The task was to find which of 9 crystals of four elements has a mean nearest-neighbour distance of 2.383 Å, within 0.020 Å. The mean nearest-neighbour distance was calculated for one candidate at a time with r2SCAN in VASP.

For all candidates, the mean atomic mass was available beforehand, as listed below.

```
candidate    structure  mean atomic mass (u)
HfW2MoSi5           Cm                    87
Nb2WCN2           I4mm                    68
AlGaInAs3         Imm2                    73
Ga3InAsP3         Amm2                    61
Al2GaPN2            Cm                    30
GaInCu2Se4         I-4                    78
Y3Sc2GaN6         P3m1                    43
TiRu2WO8          P2/m                    47
CsRb6Na5O12       Pmm2                    40
```

For crystals of four elements, earlier results indicated that the mean nearest-neighbour distance was mostly larger where the mean atomic mass was higher. The search made use of this.

1. AlGaInAs3 was calculated first. Its mean nearest-neighbour distance came out at 2.493 Å.
2. Since the value exceeded the target, Ga3InAsP3 was chosen for its lower mean atomic mass of 61 u. The result was 2.391 Å.

The result met the target of 2.383 Å within the tolerance, so this was the crystal being sought.